## Effect of strain along [1-100] under uniaxial stress on the volume per atom of Mg3H4O5 (P-3m1)

The question is at which strain along [1-100] under uniaxial stress the volume per atom of Mg3H4O5 (P-3m1) reaches 8.062 Å³, within 0.010 Å³. We answer it with r2SCAN+D3(BJ) calculations in VASP 6.6.1. Only the settings -2, -1, 0, +1 and +2 % can be used here, so any value in between has to be judged from these runs.

Starting at 0 %, we obtain 8.005 Å³.

At this point the result is too low. It is known that stretching a crystal usually gives it more volume. Following that, the next run uses +1 %, and the value there is 8.055 Å³. That result is close enough to the target, and the search ends.